Finding the biaxial strain in the (100) plane that gives In2AsP (Pm) a chosen density

Using PBEsol in VASP, we look for the biaxial strain in the (100) plane that brings the density of In2AsP (Pm) to 5.11 g/cm³, with a tolerance of 0.01 g/cm³. The available settings are limited to 0, +0.5, +1 and +1.5 %.

The first run, at 0 %, gives 5.21 g/cm³. Our current value is too high, and stretching a crystal usually lowers its density. The search therefore moves to +1 %, which gives 5.14 g/cm³. A linear estimate from the last two runs points to about +1.43 %. The nearest setting we can use is +1.5 %, and it gives 5.11 g/cm³. The result is close enough to the target, so we are done after three runs.